Dependence of the mean nearest-neighbour distance of Ti3Ir (Pm-3n) on strain along [110] under uniaxial stress

This section determines the strain along [110] under uniaxial stress required for Ti3Ir (Pm-3n) to reach a mean nearest-neighbour distance of 2.5474 Å within 0.0005 Å. All runs were performed in GPAW 26.7.0 at the r2SCAN level. Of all conceivable settings, runs are possible only at 0, +0.75, +1.5 and +2.25 %.

At 0 %, the first calculation yielded 2.5732 Å.

The first run was made at the extreme end of the available settings, and its result was too high. Only settings on one side therefore remain, and +0.75 % was taken next. It gave 2.5473 Å.

The required value of 2.5474 Å is reproduced within the tolerance. No further settings were tried.

An exact value of 2.5474 Å would be expected at approximately +0.747 %, by interpolation between the runs.